Target: a density of 5.446 g/cm³ ± 0.005 g/cm³ for KAuO2 (Cmcm). The setting varied is strain along [001] under uniaxial stress, and each run is a PBE calculation in VASP. The available settings are limited to -2, -1, 0, +1 and +2 %.

Run 1 is at 0 % and gives 5.404 g/cm³. The current value is too low, and stretching a crystal usually lowers its density. The search therefore continued with -1 %, which produced 5.427 g/cm³. Drawing a straight line through the last two results puts the target near -1.8 %. At -2 %, the nearest setting available, the value is 5.449 g/cm³. As this is close enough to the target of 5.446 g/cm³, no further runs were needed.

All of the runs described above are given in the following table, in the order in which they were made.

```
strain (%)  density (g/cm³)
0                     5.404
-1                    5.427
-2                    5.449
```